Which of the crystals that contain oxygen has the wanted elastic constant C11

The target is an elastic constant C11 of 240.96 GPa, with a tolerance of 9.00 GPa. The candidates are 13 crystals that contain oxygen. The elastic constant C11 comes from SevenNet-0 calculations in SevenNet, one crystal at a time.

The formation energies of the candidates come from earlier calculations. They are as follows.

```
candidate,structure,formation energy (eV/atom)
Eu2SeO,R-3m,-2.278
ZrHfGe2O8,I-4,-2.590
Sc2Zn2CdO6,R3m,-2.275
MgCu3O4,P3m1,-0.995
Rb2PbSeSO6,R-3m,-1.447
Ba4ZrSn3O12,Im-3m,-2.506
ZrTiSiSnO8,I-4m2,-2.485
BaSr2Nb3O9,P4/mmm,-2.796
AlAgO2,R-3m,-1.985
Sr2ScBiO6,P4/mmm,-2.380
Cu3AgO2,R-3m,-0.377
La2ScTiO6,P4/mmm,-3.299
ZrTi2NbO8,I-4m2,-2.872
```

Earlier data on crystals that contain oxygen link the formation energy to the elastic constant C11. A higher formation energy there mostly means a lower elastic constant C11. This directs the search.

Starting with ZrTiSiSnO8 gives 260.53 GPa. This is too high. A crystal with a higher formation energy is next: Eu2SeO, with -2.278 eV/atom. It gives 86.15 GPa. Too low. Sr2ScBiO6 is chosen next for its lower formation energy of -2.380 eV/atom. The result is 245.42 GPa. That is close enough to 240.96 GPa. This crystal is the one looked for.